# Target volume per atom among crystals of two elements

One candidate at a time, vdW-DF3-opt1 calculations in Quantum ESPRESSO give the volume per atom of 12 crystals of two elements, until one reaches 11.8 Å³ within 0.5 Å³. For all candidates, the mean atomic mass is known beforehand:

```
candidate,structure,mean atomic mass (u)
HfS2,CdI2 type,80.87
ZnSe,P6_222,72.18
AlCu7,Fm-3m,58.98
GaN,wurtzite,41.87
GaSe,R3m,74.35
MgSe,rock salt,51.64
AlAs,zinc blende,50.95
PbO,P4/nmm,111.60
Cu2Se,Pn-3m,68.69
Sb2Te3,P-3m1,125.26
MoSi2,P6_222,50.71
ZnS,zinc blende,48.72
```

The choice is guided by earlier results for crystals of two elements: where the mean atomic mass is higher, the volume per atom is mostly larger as well.

The search begins with HfS2, at 21.8 Å³. To lower the result, GaN is chosen for its lower mean atomic mass of 41.87 u. It gives 11.5 Å³. This crystal satisfies the target within tolerance and is the one sought.